**Reaching a set minimum direct gap in BiSbTe2S (single layer) by adjusting the biaxial strain in its plane**

For BiSbTe2S (single layer), the biaxial strain in its plane is varied until the minimum direct gap reaches 1.53 eV within 0.01 eV. Each run is an HSE06 calculation in VASP. All structures were first relaxed with PBE, and these relaxed structures were used here. Results are available for -1, -0.5, 0, +0.5 and +1 %, and nowhere in between.

The search opens with a run at 0 %, which gives 1.46 eV.

One run cannot show the direction, and this one came out too low. The next run, at +0.5 %, gives 1.43 eV.

A linear estimate from the previous two runs gives about -1.17 %. Next comes -1 %, the nearest available setting, with 1.53 eV.

This is within the tolerance, so the search ends here.

The table below lists every run described above, in the order in which they were made.

```
strain (%)	minimum direct gap (eV)
0	1.46
0.5	1.43
-1	1.53
```